Among 13 crystals that contain oxygen, we seek one with a Fermi velocity of 3.28 ×10⁵ m/s within 0.30 ×10⁵ m/s. The Fermi velocity is calculated for one candidate at a time with PBE in Quantum ESPRESSO. Earlier calculations provide the mean nearest-neighbour distance for every candidate, as summarised in the following table.

```
candidate         mean nearest-neighbour distance (Å)
ReO3 (ReO3 type)                                 1.89
ZrHfCO (P3m1)                                    2.29
CsO2 (I4/mmm)                                    1.90
CaCoO2 (P4/mmm)                                  2.05
NiO (rock salt)                                  2.10
CdCuO2 (R3m)                                     2.04
LiGaTeO (P3m1)                                   2.38
CuO (rock salt)                                  2.12
YO (rock salt)                                   2.41
LiCoO2 (P4/mmm)                                  1.89
CoO (P4_2/mmc)                                   1.88
NaInO (P4/mmm)                                   2.31
ZnCoO2 (P3m1)                                    1.98
```

As earlier results for crystals that contain oxygen show, candidates whose mean nearest-neighbour distance is larger usually have a Fermi velocity that is higher as well. The search is steered by this trend. The initial candidate, LiCoO2, returns a Fermi velocity of 2.96 ×10⁵ m/s. The value lies below the target. The next candidate, ZnCoO2, has a larger mean nearest-neighbour distance of 1.98 Å and gives 1.00 ×10⁵ m/s. The result for ZnCoO2 moved away from the target, contrary to the rule of thumb, indicating that the mean nearest-neighbour distance is not the only factor. The search continues. With the result too low, CuO is selected for its larger mean nearest-neighbour distance (2.12 Å). Its calculated value is 4.52 ×10⁵ m/s. A straight line through the last two results places the target at a mean nearest-neighbour distance of about 2.07 Å. Among the remaining candidates, CaCoO2 (2.05 Å) comes closest and gives 2.96 ×10⁵ m/s. This result is too low, so a crystal with a larger mean nearest-neighbour distance is chosen next: NiO, with a mean nearest-neighbour distance of 2.10 Å. It gives 3.10 ×10⁵ m/s. This identifies the crystal sought, and no further candidates need to be examined.